Which of 11 crystals of space group Cm has a bulk modulus of 172.7 GPa, within 6.0 GPa? We calculate the bulk modulus one candidate at a time with PET-OMat-S in UPET 0.3.1. Earlier calculations give the mean nearest-neighbour distance of each candidate, listed below.

| candidate | mean nearest-neighbour distance (Å) |
|---|---|
| Al2Ga3InN6 | 1.9392 |
| Zr2Hf4C5N | 2.3074 |
| NbW2Si5Ge | 2.6439 |
| TaNb5As3P3 | 2.5705 |
| Cs4Sb3AsP2 | 3.0105 |
| AlIn6As5N2 | 2.3780 |
| Y2Sc2InN5 | 2.2910 |
| Ga5BiSb4 | 2.6984 |
| AlGa5Sb4As2 | 2.5763 |
| Si2SnC5 | 1.7403 |
| GaIn7Sb7As | 2.7812 |

We let earlier results for crystals of space group Cm guide the choice. In those, the ones with a larger mean nearest-neighbour distance mostly have a lower bulk modulus.

The first candidate is Y2Sc2InN5, with a bulk modulus of 163.4 GPa. Since the result is below the target, we pick a crystal with a smaller mean nearest-neighbour distance, namely Al2Ga3InN6 (1.9392 Å). It gives 165.5 GPa. Too low. We move to Si2SnC5, whose mean nearest-neighbour distance is smaller at 1.7403 Å, and get 176.7 GPa. That matches the target of 172.7 GPa, so this is the crystal we were looking for, found after three runs.